Question: which biaxial strain in the (110) plane gives Ba2ZrTiO6 (P4/mmm) a mean nearest-neighbour distance of 2.192 Å, to within 0.002 Å? Runs with UPET 0.3.1 at the PET-MAD-S 1.6 level settle it. No setting other than -2, -1, 0, +1 and +2 % can be run.

At -2 %, the starting value is 2.156 Å. The value so far is too low. Since stretching a crystal usually moves its atoms apart, the next setting is -1 %, which gives 2.172 Å. A straight line through the last two runs reaches the target near +0.2 %. The nearest available setting, 0 %, gives 2.185 Å. A linear estimate from the last two runs puts the target at about +0.5 %, so we run the closest setting, +1 %, and get 2.192 Å. The result is within tolerance, which ends the search after four runs.